**Searching crystals that contain sodium for a wanted band gap**

The question is which of 8 crystals that contain sodium has a band gap of 1.704 eV, within 0.100 eV. The band gap is calculated with HSE06@PBE in GPAW, one candidate at a time. The geometries come from a prior relaxation with PBE.

Each candidate's mean atomic mass is known beforehand and listed here.

```
candidate             mean atomic mass (u)
Na3NbO8 (I-42m)                      24.16
NaNbO3 (Cmcm)                        32.78
NaCa2Ta3O10 (P4/mmm)                 50.37
NaLaSn2O6 (I-42m)                    49.53
NaLiI6O16 (P-4)                      43.64
NaAuBrCl (R3m)                       83.83
NaAlAsI (Fmmm)                       62.95
NaAlMo2O8 (P2)                       30.82
```

For crystals that contain sodium, earlier results show a smaller band gap mostly in those with a higher mean atomic mass. The search follows this.

1. Na3NbO8 comes first. The calculation gives 5.121 eV.
2. Above the target. NaAlAsI has a higher mean atomic mass, 62.95 u, and gives 1.844 eV.
3. That is too high, so the next candidate has a higher mean atomic mass: NaAuBrCl, at 83.83 u. It gives 1.073 eV.

The search is done and did not find the crystal. Judging from the rule and the three runs made, it should have a mean atomic mass between 62.95 u and 83.83 u, and none of the candidates not yet tried lies between those values. Of what was computed, NaAlAsI came closest at 1.844 eV.